Adjustment of biaxial strain in the (001) plane to reach a specified Fermi velocity for ZrN (rock salt)

For ZrN (rock salt), the biaxial strain in the (001) plane yielding a Fermi velocity of 9.94 ×10⁵ m/s to within 0.02 ×10⁵ m/s is sought. PBEsol calculations with FLEUR are used for this purpose. No settings other than -1, 0, +1 and +2 % were available for the calculations.

At 0 %, a value of 10.31 ×10⁵ m/s is obtained. Being too high, this value is followed by a second run at +1 %, which is needed to determine the direction of change and gives 10.12 ×10⁵ m/s. The target is estimated at roughly +1.9 % by a straight line through the last two points. The calculation is performed at the nearest available setting, +2 %, giving 9.94 ×10⁵ m/s. With this value, the target of 9.94 ×10⁵ m/s is reached within the tolerance after three runs, and the search was stopped.